At what share of Ga replaced by In does the Debye temperature of Ga5As3P2 (Imm2) reach 269.52 K, to within 2.00 K? We answer this with PET-OMat-S calculations in UPET 0.3.1. Calculations are available only at 40, 60, 80 and 100 %, so the answer has to be one of these settings.

The first run, at 100 %, gives 257.47 K. Too low at the outermost setting: the remaining candidates all lie on one side. Moving to 80 %, we obtain 270.54 K.

The result is therefore acceptable and no further runs are needed. If we interpolate between the runs, we find that precisely 269.52 K corresponds to about 81.6 %.